This section concerns the share of Te replaced by S needed for the volume per atom of HgTe (zinc blende) to reach 29.4 Å³, within a tolerance of 0.5 Å³. I ran LDA calculations in CP2K 2026.2 at successive settings. Calculations can be carried out only at the following settings: 0, 25, 50, 75 and 100 %.

My first run used 100 % and gave a value of 24.8 Å³.

My first run, at an end of the range of settings, fell short of the target. With every remaining setting on one side of it, I continued with 50 % and obtained 29.1 Å³. The result agrees with the target within the tolerance, and the search was complete after two runs.